To find the shear strain ε_xy that gives Ag (fcc) an energy above the undeformed crystal of 0.4 meV/atom (within 0.1 meV/atom), I ran a series of PBEsol calculations in the unnamed plane-wave code. Only the following settings can be run: +0.29, +0.57, +0.86, +1.14, +1.43, +1.71 and +2 %.

The first calculation is at +1.71 % and yields 3.4 meV/atom. Here it helps to recall that the energy rises as the crystal is deformed further. The value is currently too high, so the next run uses +1.14 % and gives 1.5 meV/atom. The last step went the right way but not far enough, so the next run is at +0.57 %, further on. It gives 0.4 meV/atom. That is within tolerance of the target, so the search stops here.

Below is a summary of the runs discussed so far, listed in the order they were done.

\begin{tabular}{lr}
\hline
strain (\%) & energy above the undeformed crystal (meV/atom) \\
\hline
1.71 & 3.4 \\
1.14 & 1.5 \\
0.57 & 0.4 \\
\hline
\end{tabular}